For BaSrHf2O6 (P4/mmm), we searched for the share of Hf replaced by Zr yielding a lattice parameter a of 4.1351 Å within 0.0020 Å, with each run calculated at the PBEsol level in VASP. Runs can be carried out only at 0, 25, 50, 75 and 100 %, with no intermediate settings.

A first calculation at 50 % gives a value of 4.1435 Å.

As the value exceeds the target and one run alone gives no indication of direction, we tried 100 % next and obtained 4.1619 Å.

According to a linear estimate from the last two runs, the target is reached at about 27 %. At 25 %, the closest available setting, we find 4.1342 Å.

This agrees with the target of 4.1351 Å within the tolerance, and the search therefore ends here.